Calculations with UPET at the PET-OMat-S level were carried out candidate by candidate to find which of 12 crystals of space group Cm that contain tellurium has a transverse speed of sound of 1.168 km/s within 0.010 km/s.

The mean atomic mass of each candidate, which was already known, is listed in the following table.

| candidate | mean atomic mass (u) |
|---|---|
| Zn2CdHg3Te3S3 | 110.33 |
| Mg3ZnCd2Te6 | 94.06 |
| Cd4TeSeS2 | 90.04 |
| Zn2CdTe3 | 104.33 |
| ZnCd2Hg3Te3S3 | 114.25 |
| ZnCd4Te2Se2S | 96.02 |
| ZnInAgTe3 | 111.81 |
| ZnCd3Te2Se2 | 101.97 |
| Zn2HgPbTe4 | 131.12 |
| Mg3CdTe4 | 86.97 |
| Mg5HgTe5S | 82.68 |
| MgZnPb2Te4 | 126.81 |

In earlier results for crystals of space group Cm that contain tellurium, crystals with a higher mean atomic mass mostly had a lower transverse speed of sound, which guides the selection here. We began with Cd4TeSeS2, whose transverse speed of sound comes out as 1.729 km/s. As the result is too high, Zn2HgPbTe4 was taken next because of its higher mean atomic mass, 131.12 u, and it gives 1.171 km/s. This matches the target of 1.168 km/s within the tolerance, so this crystal is the one in question.